Which pressure gives WTeO6 (P4/mmm) a lattice parameter a of 3.78 Å, within 0.01 Å? To find out, we ran SevenNet-0 calculations in SevenNet at several settings. The calculations are restricted to the following settings: 0, 5, 10 and 15 GPa.

Starting at 0 GPa, we obtain 3.85 Å. With the value too high, the choice of the next setting follows from the fact that pressure usually shortens the lattice parameters. Accordingly, 10 GPa is tried next, and it yields 3.79 Å. This is within the tolerance of the target, so the search ends here.